Calculations with PBEsol in VASP 6.6.1 are used to determine the strain along [010] under uniaxial stress at which CeSi (Pnma) attains a density of 6.230 g/cm³, to within 0.004 g/cm³. The calculations, however, can be carried out only at the settings -1.6, -0.8, 0, +0.8 and +1.6 %, and the answer must therefore be sought among these values.

The search opens with a run at -1.6 %, which gives 6.321 g/cm³. It is known that stretching a crystal usually lowers its density. With the current value too high, this fixes the side on which the search must continue, and the run with 0 % returned 6.273 g/cm³. The last two runs, joined by a straight line, suggest that the target is reached at about +1.43 %. We therefore take +1.6 %, the nearest setting, and obtain 6.232 g/cm³. With this value inside the tolerance, the search comes to an end.